# Target band gap of ZnS (zinc blende) and the corresponding biaxial strain in the (001) plane

This memo sets out a search for the biaxial strain in the (001) plane giving ZnS (zinc blende) a band gap of 2.652 eV within 0.005 eV, using r2SCAN calculations in Quantum ESPRESSO. The geometries used here are those obtained from an earlier relaxation with PBEsol. For this study, calculations are possible at -1, -0.5, 0, +0.5 and +1 % and at no other setting.

At 0 % the result is 2.740 eV. The result exceeds the target, but one run cannot show the trend. A second run at +0.5 % gives 2.696 eV.

The last two runs, joined by a straight line, point to about +1.00 %. The run at +1 %, the nearest available, gives 2.653 eV. That lies within tolerance, and no further runs are needed.